## Matching a target formation energy among crystals that contain tin

Calculations with r2SCAN, run in the unnamed code, are made one candidate at a time to find which of 12 crystals that contain tin reaches a formation energy of −1.47 eV/atom, within 0.10 eV/atom. Each candidate is listed here with its mean atomic mass, which needs no new calculation.

```
candidate	structure	mean atomic mass (u)
GeSnSe2	R-3m	87.3
Ba2TiSnO6	P4/mmm	53.7
NiPd2Sn	Heusler	97.6
MgCd2SnO4	P3m1	54.0
Cu2Ag10Sn3Sb	Pm	105.2
ZrHfSn2O8	Pmm2	52.9
Ge3Sn3P5N3	P-6	55.1
Ni3AuSn2	P6/mmm	101.7
Cu3Pd3Sn2	P-6m2	93.4
Ge2Sn	Pnnm	88.0
SrMg2InSn	I4mm	74.0
GaCu6Sn	P-6m2	71.2
```

For crystals that contain tin, earlier results suggest that the mean atomic mass and the formation energy tend to rise together. Candidates with a higher mean atomic mass are therefore expected to have a higher formation energy.

The search begins with ZrHfSn2O8. Its formation energy is −2.57 eV/atom.

To bring the value up, the search moves to a higher mean atomic mass. With 74.0 u, SrMg2InSn is chosen, and it gives −0.48 eV/atom.

To bring the value down, the search moves to a lower mean atomic mass. With 55.1 u, Ge3Sn3P5N3 is chosen, and it gives 0.39 eV/atom.

The rule of thumb did not hold for Ge3Sn3P5N3, whose result lies further from the target. The mean atomic mass alone does not decide the outcome, and the search continues. To bring the value down, the search moves to a lower mean atomic mass. With 53.7 u, Ba2TiSnO6 is chosen, and it gives −2.94 eV/atom.

The value falls short of the target, so the next choice is MgCd2SnO4, whose mean atomic mass is higher at 54.0 u. Its result is −1.44 eV/atom.

This is the crystal that was sought, and no further candidates need to be checked.